The target is a lattice parameter b of 3.65 Å for InCuCl4 (P2/m), with a tolerance of 0.01 Å. The pressure is varied, and each setting is calculated with PBE+D3(BJ) in the unnamed plane-wave code. Only the values 0, 2, 4 and 8 GPa can be sampled in the calculations.

At 0 GPa, the first run gives 3.72 Å. The value so far is too high. We know that pressure usually shortens the lattice parameters. The next run therefore used 2 GPa. It gave 3.69 Å. A straight line through the last two runs reaches the target at about 4.7 GPa. The nearest available setting is 4 GPa, which gives 3.65 Å. The result is within the tolerance, so the search stops. In total we made three runs.